Question: at which share of Sn replaced by Zr does the lattice parameter b of Si2GeSn3N8 (Pm) reach 3.243 Å, within 0.002 Å? Calculations with MACE-MPA-0 in MACE answer it. The set of possible settings is fixed. It consists of 0, 33.3, 66.7 and 100 %.

A first calculation at 33.3 % yields 3.212 Å.

A second run is needed to find the direction, since the value is too low. At 100 % it gives 3.244 Å. The result is close enough to the target 3.243 Å. No further run is needed.